Finding the share of Li replaced by Na that gives Li2Se (antifluorite) the wanted lattice parameter a

We're searching for the share of Li replaced by Na that gives Li2Se (antifluorite) a lattice parameter a of 5.99 Å, plus or minus 0.04 Å, by running PBE in the unnamed code at several settings. The set of possible runs is limited to 0, 37.5, 50, 87.5 and 100 %.

So first we try 50 %. That gives 6.49 Å. That's over the target, and a single run doesn't show the direction. So we try 0 %, and that gives 6.01 Å. This result is within the tolerance, which ends the search.